At which strain along [010] under uniaxial stress does the maximum zone-centre phonon frequency without LO shift of Sc4In3N7 (C2/m) reach 553 cm⁻¹, within 1 cm⁻¹? Calculations with PBE in the unnamed code answer this. Each candidate setting must come from this list: -2, -1, 0, +1 and +2 %.

At +2 %, the calculation returns 566 cm⁻¹.

The search starts at an extreme setting, and the value there is too high. That leaves only one direction to go. Setting 0 % comes next and yields 557 cm⁻¹.

A straight line through the last two runs reaches the target at about −0.9 %. The nearest available setting is −1 %, and it gives 553 cm⁻¹.

This one is within the tolerance, and the search finishes.